Using VASP and r2SCAN, a series of runs was performed on Rb3NbO8 (I-42m) to locate the biaxial strain in the (100) plane at which its density equals 4.04 g/cm³ within 0.01 g/cm³. Calculations are available only at -1.5, -1, -0.5 and 0 %.

At 0 %, the initial calculation yields 3.95 g/cm³. So far the value is too low. It is known that stretching a crystal usually lowers its density. The search therefore continues with −0.5 %, and the result is 3.98 g/cm³. From a linear estimate based on the last two runs, about −1.50 % is expected to give the target. The calculation is therefore run at −1.5 % and returns 4.03 g/cm³. This agrees with the target of 4.04 g/cm³ within the tolerance, and the search ends after three runs.